Which of 12 crystals that contain arsenic has a band gap of 2.34 eV, within 0.09 eV? We calculate the band gap with PBEsol in CP2K 2026.2, one candidate at a time. PBE provides the relaxed crystal structures that these calculations start from.

The known mean atomic mass of all candidates appears in the following table.

```
candidate          mean atomic mass (u)
AlAsO4 (P3_121)                      28
GaAlAs2 (Cm)                         62
AlGa4As5 (I-4)                       68
Al4Sb3As (P3m1)                      69
NbAsO4 (Pnna)                        39
TiAs (P6_3/mmc)                      61
Ta2AsP (P-6m2)                      117
CdHgAsF (R3m)                       102
RbRuMoAs2 (I-4m2)                    86
K2NaAlAsP (Ima2)                     39
Al3In3As2P4 (Cm)                     58
Ga3SbAsP (Cm)                        73
```

Among crystals that contain arsenic, a higher mean atomic mass mostly goes with a smaller band gap, as earlier results show. The search uses this to choose its candidates.

1. The first candidate, Ta2AsP, gives 0.00 eV.
2. A lower mean atomic mass should raise the value, so we try AlGa4As5 (68 u) and find 0.33 eV.
3. This is too low, so the next candidate has a lower mean atomic mass: AlAsO4, with 28 u. It gives 3.80 eV.
4. A higher mean atomic mass should bring the value down, so we try TiAs (61 u) and find 0.00 eV.
5. The result lies below the target. We therefore turn to NbAsO4, whose mean atomic mass of 39 u is lower, and obtain 2.34 eV.

The crystal thus fulfils the condition, and the search ends after five runs.